In this protocol the lattice thermal conductivity at 300 K of 13 crystals of space group I-4m2 is calculated one crystal after the other with PBEsol in VASP 6.6.1 until one of them reaches 17 W/(m K) within 2 W/(m K). Earlier calculations provide the Debye temperature for every candidate, and these values are collected in the table below.

```json
[
  {"candidate": "Al2InSb2As", "elastic Debye temperature (K)": 262},
  {"candidate": "MgZn2Se3", "elastic Debye temperature (K)": 258},
  {"candidate": "AlGa2Sb2P", "elastic Debye temperature (K)": 301},
  {"candidate": "Al3As2P", "elastic Debye temperature (K)": 420},
  {"candidate": "MgZn2SeS2", "elastic Debye temperature (K)": 312},
  {"candidate": "Al3As2N", "elastic Debye temperature (K)": 444},
  {"candidate": "GaB2SbAs2", "elastic Debye temperature (K)": 452},
  {"candidate": "MgZn2Te3", "elastic Debye temperature (K)": 206},
  {"candidate": "ZnCd2S3", "elastic Debye temperature (K)": 251},
  {"candidate": "AlGa2In2Sb5", "elastic Debye temperature (K)": 229},
  {"candidate": "KLiZnTe2", "elastic Debye temperature (K)": 175},
  {"candidate": "MgCd2Te3", "elastic Debye temperature (K)": 165},
  {"candidate": "MgZn2Se2S", "elastic Debye temperature (K)": 276}
]
```

Since earlier results for crystals of space group I-4m2 show a higher lattice thermal conductivity at 300 K mostly accompanying a higher Debye temperature, this relation serves as a guide in the search.

As the first candidate we take MgCd2Te3. Its lattice thermal conductivity at 300 K comes out at 4 W/(m K).

This is too low, so the next candidate should have a higher Debye temperature. We choose ZnCd2S3, whose Debye temperature is 251 K, and obtain 10 W/(m K).

To raise the value toward the target, a crystal with a higher Debye temperature is chosen next: AlGa2Sb2P, at 301 K, which gives 16 W/(m K).

The crystal therefore matches the target within the tolerance and is the one the search was looking for.